Finding the pressure that gives AlH3 (R-3c) a chosen minimum direct gap

For AlH3 (R-3c), the minimum direct gap depends on pressure. Which value gives 4.75 eV, within 0.02 eV? HSE06@PBE calculations in GPAW decide. Structure relaxation was done separately, with PBEsol. For this search, the available settings are 0, 5, 10, 15 and 20 GPa. Values in between cannot be calculated.

The search begins at 5 GPa, with a result of 4.34 eV. This falls short of the target. A single point cannot show the way. At 10 GPa, the second run gives 4.60 eV. The linear estimate from the last two runs is 12.9 GPa. Nearest to that is 15 GPa, which gives 4.74 eV. Close enough. The target of 4.75 eV is reached, and the search ends after three runs.